For GaAlP2 (P3m1), at which biaxial strain in the (11-20) plane does the density come to 3.21 g/cm³ within 0.01 g/cm³? This is settled by PBE calculations in VASP. We can run at -2.4, -1.2, 0, +1.2 and +2.4 % and at no other settings.

Starting at 0 %, the result is 3.16 g/cm³.

Because stretching a crystal usually lowers its density, and the current value is too low, -1.2 % is the setting to try next. It gives 3.21 g/cm³. That is near enough to 3.21 g/cm³. Search finished after two runs.